This part of the work searches over share of Cd replaced by Zn for Cd4TeSe2S (Pmm2) until its volume per atom matches 25.917 Å³ to within 0.200 Å³, using Stillinger-Weber calculations in LAMMPS. We can carry out the calculations at 0, 25, 50, 75 and 100 %, and at no other settings.

The first run, at 100 %, gives 23.550 Å³. A value that is too low from the very end of the range narrows things down to one side. Our next run therefore used 50 %, and it returned 25.782 Å³. This is close enough to the target of 25.917 Å³, and we stop after two runs.